Locating a target band gap among crystals of space group Ama2

One at a time, candidates from 11 crystals of space group Ama2 are calculated with HSE06@PBE in GPAW until one shows a band gap of 0.730 eV, within 0.090 eV. All structures used here had first been relaxed with PBE.

The candidates and their known mean atomic masses are as follows.

```
candidate    mean atomic mass (u)
Ba2SnS4                        75
ZnGa2S4                        48
MgZn2O3                        34
Sr2SnS4                        60
MgZnO2                         30
In2CdTe2Se2                   108
Ca2SnS4                        47
CaCO3                          20
LiGaSe2                        59
MgZnCd2Te4                    103
SnPb2S4                        94
```

Since earlier results for crystals of space group Ama2 mostly pair a higher mean atomic mass with a smaller band gap, the candidates are chosen accordingly.

MgZnO2 is taken first, with a result of 3.550 eV. This is too high, so a crystal with a higher mean atomic mass comes next: Ba2SnS4, with a mean atomic mass of 75 u. It gives 3.395 eV. Too high a result calls for a higher mean atomic mass. The choice falls on In2CdTe2Se2, whose mean atomic mass is 108 u, and it gives 0.788 eV. The value matches 0.730 eV within the tolerance, so this is the crystal sought.